For AuCl3 (P2_1/c), the question is what pressure gives a minimum direct gap of 1.386 eV, within 0.020 eV. Runs at different settings were calculated in GPAW 26.7.0 with r2SCAN+D3(BJ). Only a fixed set of settings is available for the runs, namely 0, 2, 4 and 8 GPa.

The first run, at 0 GPa, gives 1.481 eV. Since the first result was too high and it came from the setting at the very end of the range, the search had to move in the only direction left. This led to 4 GPa, which gave 1.436 eV.

Following a straight line through the last two points, the target should be reached at about 8.4 GPa. At 8 GPa, the closest setting available, the result is 1.321 eV. In the end, no setting meets the tolerance. The target of 1.386 eV is bracketed by the neighbouring settings 4 GPa and 8 GPa, of which 4 GPa is closer, giving 1.436 eV. If the result changes linearly between them, the target would be reached at about 5.7 GPa.